# Tuning the lattice parameter a of TiCo (CsCl type) by pressure

At which pressure does the lattice parameter a of TiCo (CsCl type) come to 2.91 Å, within 0.01 Å? We answer this with calculations using PET-OMat-S in UPET. Calculations were possible only at 0, 4, 8 and 12 GPa.

Our first run is at 0 GPa, and it comes out at 2.98 Å. The value so far is too high. Since pressure usually shortens the lattice parameters, the next setting should lie on the side that corrects this, so we try 4 GPa, which gives 2.96 Å.

A straight line through the last two runs reaches the target at about 14.0 GPa. The nearest available setting is 12 GPa, which gives 2.91 Å. With this result inside the tolerance, we can stop the search.

The table below lists all the runs described above, in the order in which they were made.

| pressure (GPa) | a (Å) |
|---|---|
| 0 | 2.98 |
| 4 | 2.96 |
| 12 | 2.91 |